Task: among 12 crystals that contain titanium, find one with a maximum zone-centre phonon frequency without LO shift of 409.0 cm⁻¹ (tolerance 20.0 cm⁻¹). Method: PET-OMat-S, in UPET, one candidate per run. Earlier calculations give the following values of volume per atom for the candidates.

<table>
<tr><th>candidate</th><th>volume per atom (Å³)</th></tr>
<tr><td>TiAl2 (Cmmm)</td><td>15.9</td></tr>
<tr><td>TiV2MoN4 (P3m1)</td><td>9.3</td></tr>
<tr><td>TiCu (R-3m)</td><td>14.4</td></tr>
<tr><td>Y2TiAlO6 (Fm-3m)</td><td>11.0</td></tr>
<tr><td>TiNbAl2 (P4/mmm)</td><td>16.6</td></tr>
<tr><td>Ti2Co2SiGe (P-6)</td><td>13.4</td></tr>
<tr><td>Ti3Si3N8 (P-6)</td><td>12.3</td></tr>
<tr><td>HfTi2Nb3C6 (C2/m)</td><td>11.2</td></tr>
<tr><td>TiAl2Pt (Pmc2_1)</td><td>15.6</td></tr>
<tr><td>ZrTi2WSi4 (Pm)</td><td>15.3</td></tr>
<tr><td>TiTa2MoO8 (Imm2)</td><td>12.0</td></tr>
<tr><td>Zr4TiN5 (C2/m)</td><td>11.7</td></tr>
</table>

In earlier results for crystals that contain titanium, the maximum zone-centre phonon frequency without LO shift is mostly lower where the volume per atom is larger. This is used to select among the candidates.

Starting with TiCu, the maximum zone-centre phonon frequency without LO shift comes out as 242.9 cm⁻¹.

Too low, so a crystal with a smaller volume per atom is next: Ti3Si3N8, with volume per atom 12.3 Å³. It gives 930.7 cm⁻¹.

The linear estimate for the volume per atom is about 13.9 Å³, and of the remaining candidates Ti2Co2SiGe comes nearest, with 13.4 Å³. It gives 421.0 cm⁻¹.

The target is 409.0 cm⁻¹, and this crystal meets it. Total: three runs.